Aim of this series: the biaxial strain in the (0001) plane giving BaSr2Ti3O9 (P-3m1) an in-plane stress of -8.302 GPa within 0.800 GPa, found from runs with rigid-ion Morse in LAMMPS 22 Jul 2025. Settings available for the runs: -2, -1, +1 and +2 %. Nothing in between could be run.

The series began at +2 %, with a result of 6.939 GPa.

Result too high. Because more stretching needs more tensile stress, the search moved to -1 %, which returned -3.951 GPa.

A straight line through the last two runs reached the target at about -2.2 %. The nearest available setting was -2 %, which gave -8.261 GPa.

The result lay within the tolerance, so the search stopped there.

Runs, in the order made:

```json
[
  {"strain (%)": 2, "in-plane stress (GPa)": 6.939},
  {"strain (%)": -1, "in-plane stress (GPa)": -3.951},
  {"strain (%)": -2, "in-plane stress (GPa)": -8.261}
]
```